### Locating the share of Pt replaced by Cu at which Pt (fcc) attains a given volume per atom

The aim was to find the share of Pt replaced by Cu for which Pt (fcc) has a volume per atom of 12.148 Å³, to a tolerance of 0.200 Å³. Calculations were carried out with MEAM in LAMMPS. Runs are available at 0, 25, 50, 75 and 100 % and at no other settings.

The first run was performed at 50 % and gave 13.503 Å³.
The value is too high, and one point alone does not indicate the direction of the trend. A second run at 75 % gave 12.717 Å³.
A linear estimate based on the last two runs places the target near 93 %. We therefore calculated at 100 %, the closest available setting, and obtained 11.793 Å³.
Although the target of 12.148 Å³ is bracketed by the results for 75 % and 100 %, two neighbouring settings, neither lies within the tolerance, so the search stops without a match. The closest result is 11.793 Å³, obtained with 100 %. Interpolating linearly, the target would be reached at roughly 90 %.

A complete record of these runs, given in the order in which they were performed, appears in the table below.

```
share replaced (%)	volume per atom (Å³)
50	13.503
75	12.717
100	11.793
```